Choosing among zinc vacancies to match a set defect formation energy

The question here is which of 8 zinc vacancies has a defect formation energy of 4.37 eV, to within 0.10 eV. We calculate the defect formation energy for one candidate at a time with r2SCAN in VASP.

Earlier calculations give the following outward shifts of the neighbours for the candidates.

```
candidate,crystal structure,defect,mean outward shift of neighbours (Å)
ZnCd3S4,P-43m,"Zn vacancy, cell of 31 atoms",0.00
ZnN2O6,Pa-3,"Zn vacancy, cell of 35 atoms",0.10
ZnSnN2,R3m,"Zn vacancy, cell of 27 atoms",0.18
MgZn5O6,C222,"Zn vacancy (site 2 of 3), cell of 23 atoms",0.22
ZnBeSe2,R3m,"Zn vacancy, cell of 27 atoms",-0.14
Zn5HgSe6,Pm,"Zn vacancy (site 1 of 5), cell of 23 atoms",-0.09
MgZn4CdO6,P3m1,"Zn vacancy (site 3 of 4), cell of 35 atoms",0.33
MgZn2O3,P3m1,"Zn vacancy (site 4 of 4), cell of 35 atoms",0.24
```

Earlier results for zinc vacancies show that those with a larger outward shift of the neighbours mostly have a higher defect formation energy, which guides the choice.

For the Zn vacancy in MgZn2O3, the first candidate, the calculated defect formation energy is 6.10 eV. Too high, then, so we look for a smaller outward shift of the neighbours and pick the Zn vacancy in ZnCd3S4 (0.00 Å). The result is 4.81 eV. The last two results, taken on a straight line, reach the target at an outward shift of the neighbours of approximately −0.08 Å. The candidate closest to this value is the Zn vacancy in Zn5HgSe6 (−0.09 Å), for which the result is 3.50 eV. Outcome: no match. The outward shift of the neighbours being sought should lie between −0.09 Å and 0.00 Å, judging by the results and the rule behind the search, yet no untried candidate has an outward shift of the neighbours in that interval. The best we managed was 4.81 eV, for the Zn vacancy in ZnCd3S4.